The target is an ionisation energy of 5.9 eV, within 0.1 eV. There are 9 films with (010) faces to choose from. Each is calculated in turn with LDA in VASP.

The table below shows the mean nearest-neighbour distance for each candidate. The values come from earlier calculations.

| candidate | crystal structure | film | mean nearest-neighbour distance (Å) |
|---|---|---|---|
| AlIn2Sb2As(010) | Imm2 | 19.8 Å | 2.6016 |
| ZnCdHgS3(010) | Imm2 | 7.9 Å | 2.3638 |
| Ge2Sb2Se5(010) | Cm | 5.6 Å | 2.5385 |
| MgZn2S3(010) | Cm | 5.7 Å | 2.2741 |
| SiGeSnN4(010) | P2_1/m | 6.2 Å | 1.7531 |
| SrLiSb(010) | Pnma | 9.5 Å | 2.8459 |
| HfSiO4(010) | Cmmm | 6.5 Å | 1.8139 |
| Sb4Te3Se3(010) | Cm | 6.2 Å | 2.6883 |
| CsPbBr3(010) | Pnma | 4.5 Å | 2.9790 |

Earlier results for films with (010) faces show a trend. Those with a larger mean nearest-neighbour distance mostly have a lower ionisation energy. We use this to guide the choice.

We start with SrLiSb(010), which gives 3.3 eV. Too low. A crystal with a smaller mean nearest-neighbour distance is next. HfSiO4(010) has 1.8139 Å and gives 7.6 eV. Joining the last two results by a straight line points to a mean nearest-neighbour distance near 2.2219 Å. MgZn2S3(010) is nearest among those left, with 2.2741 Å, and gives 6.0 eV. The value fits the target within the tolerance. The search ends after three runs.